In this example we want to find the pressure at which the lattice parameter a of HfTi6C7 (R-3m) comes to 3.0609 Å, within 0.0020 Å. We answer this with calculations using PBE in SIESTA. Only 0, 4, 8 and 12 GPa are available as settings for the runs, and any answer must be chosen from among them.

Our first calculation, at 0 GPa, yields 3.1069 Å. Because the current value is too high, we need to push it the other way. Here a basic physical fact helps: pressure usually shortens the lattice parameters. Following it, we choose 8 GPa and obtain 3.0754 Å. A straight line through the last two runs reaches the target at about 11.7 GPa. The nearest setting available is 12 GPa, and it gives 3.0614 Å. That result is close enough to the target, 3.0609 Å, and the search ends after three runs.

All the runs from this walk-through are gathered in the next table, listed from first to last.

```
pressure (GPa)   a (Å)
0               3.1069
8               3.0754
12              3.0614
```